Calculations with PET-OMAD-S in UPET locate the pressure that brings the transverse speed of sound of VB2 (P6/mmm) to 6.681 km/s, within 0.007 km/s. Values exist only at 0, 5, 10 and 15 GPa, with no intermediate settings.

A first calculation at 10 GPa yields 6.756 km/s. To learn which way lowers the value, which is too high, a second run at 0 GPa follows, with 6.683 km/s. The result matches the target of 6.681 km/s within the tolerance, so the search ends after two runs.